## The density of BN (P-6m2) as a function of the biaxial strain in the (0001) plane

We seek the biaxial strain in the (0001) plane at which BN (P-6m2) has a density of 2.165 g/cm³. A deviation of 0.007 g/cm³ is accepted. The density is calculated with GFN1-xTB, using tblite 0.8.0. The choice of setting is limited. A run can be made at 0, +1, +2 and +3 % only.

The search starts at 0 %, which gives 2.226 g/cm³. So far the result is too high. It is known that stretching a crystal usually lowers its density. The search therefore moves to +1 %. The value there is 2.187 g/cm³.

Drawing a straight line through the last two points, we expect the target near +1.6 %. The run at +2 %, the nearest setting, gives 2.150 g/cm³. Neither +1 % nor +2 % gives a result within the tolerance, although the target of 2.165 g/cm³ lies between them. No other setting lies in between. The closest result is 2.150 g/cm³, from +2 %. A straight line between the two points meets the target near +1.6 %.

The following table summarises the runs. The order is that in which they were carried out.

```
strain (%)	density (g/cm³)
0	2.226
1	2.187
2	2.150
```